**Searching crystals of space group I-4 for a wanted band gap**

Out of 8 crystals of space group I-4, we want the one with a band gap of 2.61 eV, within 0.10 eV. Calculations use PBE0 in the unnamed code and treat one candidate at a time. Each crystal structure was first relaxed with r2SCAN, and the calculations started from these geometries.

For each candidate we already have the mean atomic mass, which is shown here.

\begin{tabular}{lr}
\hline
candidate & mean atomic mass (u) \\
\hline
Sc2TaVO8 & 37.48 \\
Zn2SiGeSb4 & 89.81 \\
Zn2SiGeP4 & 44.42 \\
GaInCu2Se4 & 78.44 \\
Sc2TaBiO8 & 50.65 \\
GaInCu2Te4 & 102.75 \\
Zn2SiGeAs4 & 66.40 \\
Sc2TaNbO8 & 40.98 \\
\hline
\end{tabular}

Among crystals of space group I-4, a higher mean atomic mass has so far mostly gone with a smaller band gap. This guides the choice of the next candidate. We start with GaInCu2Se4 and obtain 1.68 eV. As the value falls short of the target, the next candidate is chosen with a lower mean atomic mass. This is Zn2SiGeAs4 (66.40 u), which yields 2.01 eV. Drawing a straight line through the last two results, we expect the target at a mean atomic mass of roughly 44.51 u. We take Zn2SiGeP4 (44.42 u) and obtain 2.55 eV. That makes it the crystal we set out to find.